## Identifying a crystal with the required minimum optical phonon frequency from among crystals of the CdI2 type

The task is to find which of 10 crystals of the CdI2 type has a minimum optical phonon frequency of 43 cm⁻¹, to within 3 cm⁻¹. The minimum optical phonon frequency is calculated for one candidate at a time with MACE-MPA-0 in MACE 0.3.16.

The following table gives the known mean atomic mass for every candidate.

```
candidate	mean atomic mass (u)
Ta2Ag	156.59
TaMo2	124.28
Co2Pd	74.76
Co2Rh	73.59
Co2Ir	103.36
W2C	126.56
CoCu2	62.01
NbRe2	155.11
Ta2B	124.24
MgSi2	26.82
```

For crystals of the CdI2 type, previous results indicate that the minimum optical phonon frequency is mostly lower where the mean atomic mass is higher. The choice of the next candidate follows this trend.

Starting with TaMo2, the minimum optical phonon frequency comes out at 151 cm⁻¹. Since the value is too high, the search moves to a higher mean atomic mass and takes Ta2Ag (156.59 u), which yields 44 cm⁻¹. This crystal meets the requirement, and no further candidates need checking.